### Choosing among crystals of four elements by band gap

Exercise: which of 12 crystals of four elements has a band gap of 2.78 eV, within 0.10 eV? The band gap is calculated with HSE06 in VASP, one candidate at a time. All structures were first relaxed. This was done with PBE. The mean atomic mass is known in advance for each crystal. Here are the values.

```
candidate,mean atomic mass (u)
RbKSn2I6 (P4/mmm),112
LiNiClO6 (P312),22
ZrHf2GeO8 (Cm),54
InAuIN (I2_12_12_1),113
Ca2ScTaO6 (Pmm2),40
CaCdPCl (Pmm2),55
TiSiSn2O8 (Pm),37
LaAl2GaO6 (R3),36
VZn4AlO8 (P2/m),33
Rb2ScAgBr6 (P4/mmm),80
Sc2GeTe3Se (Imm2),89
LiCu2SbI6 (P4/m),102
```

What do earlier results tell us? For crystals of four elements, the band gap is mostly smaller when the mean atomic mass is higher. We pick candidates with this in mind.

The first candidate is CaCdPCl. Its band gap comes out as 0.63 eV. We are too low. A crystal with a lower mean atomic mass should help. LiNiClO6 has 22 u and gives 2.82 eV. This crystal is the one we were looking for.